We search 11 crystals that contain aluminium for one with a formation energy of -2.4425 eV/atom within 0.0900 eV/atom, calculating formation energy with PBE in GPAW for one candidate at a time. Earlier calculations give the volume per atom of each candidate:

| candidate | volume per atom (Å³) |
|---|---|
| AlGaAsN (P3m1) | 17.204 |
| AlCu2Pt (P2/m) | 13.608 |
| AlIn2As2N (P3m1) | 22.695 |
| Al3Cu3Ru2 (P-6m2) | 14.680 |
| Ti2AlGa (P4/mmm) | 16.022 |
| Al3PN2 (Imm2) | 13.406 |
| Al3NiRhRu (P4mm) | 13.159 |
| AlFe3Mo3Ge (Pm) | 13.948 |
| CdAl2O4 (spinel) | 10.874 |
| Al3Ga3SbAs5 (Cm) | 24.774 |
| LuMgAlO4 (I4mm) | 11.172 |

Earlier results for crystals that contain aluminium show that a larger volume per atom mostly accompanies a higher formation energy. This trend guides the choice of candidates.

The first calculation, for Al3Cu3Ru2, yields -0.1280 eV/atom. Since the result is too high, the next candidate has a smaller volume per atom. CdAl2O4, with 10.874 Å³, gives -2.3950 eV/atom. This is the crystal that was sought, and the search ends.